Matching a required Young's modulus within a set of crystals with the cubic perovskite structure

The search is for a crystal among 8 crystals with the cubic perovskite structure whose Young's modulus is 182.50 GPa within 7.00 GPa. Calculations with RPBE in SIESTA are done for one candidate at a time.

Values of mean nearest-neighbour distance known from earlier calculations are listed below for each candidate:

```
candidate	mean nearest-neighbour distance (Å)
SrZrO3	2.2787
RbCdF3	2.4630
RbNiF3	2.2691
ZrSnO3	2.2741
RbHgF3	2.5231
CsCdCl3	2.9221
ZrGeO3	2.2516
SrTiO3	2.1472
```

Earlier results for crystals with the cubic perovskite structure indicate that those with a larger mean nearest-neighbour distance mostly have a lower Young's modulus, and the choice was guided by this.

CsCdCl3 was calculated first and gives 34.26 GPa.

To bring the result up, RbHgF3 was tried, having a smaller mean nearest-neighbour distance of 2.5231 Å. It gives 45.34 GPa.

The value is too low. A candidate with a smaller mean nearest-neighbour distance, SrTiO3 at 2.1472 Å, was calculated next and yields 251.84 GPa.

From a straight line through the two most recent results, a mean nearest-neighbour distance of about 2.2734 Å is expected to meet the target. ZrSnO3, with 2.2741 Å, is nearest among those left and yields 185.22 GPa.

This crystal meets the tolerance and is the one that was looked for.